How we set the mean nearest-neighbour distance of TiTa2VSi4 (Pmm2) by changing the shear strain between [010] and [001]

What we set out to find was the shear strain between [010] and [001] that brought the mean nearest-neighbour distance of TiTa2VSi4 (Pmm2) to 2.5525 Å within 0.0020 Å, using LDA calculations in SIESTA 5.4.2. Only the settings 0, +2.25, +4.5 and +6.75 % are admissible for the calculations.

We opened with a run at 0 %. It returned 2.5662 Å.

That first run, at the outermost setting, gave a value that was too high. Nothing lay past it, so we went the other way to +2.25 %, and the result was 2.5535 Å. This was close enough to 2.5525 Å, so no further runs were needed.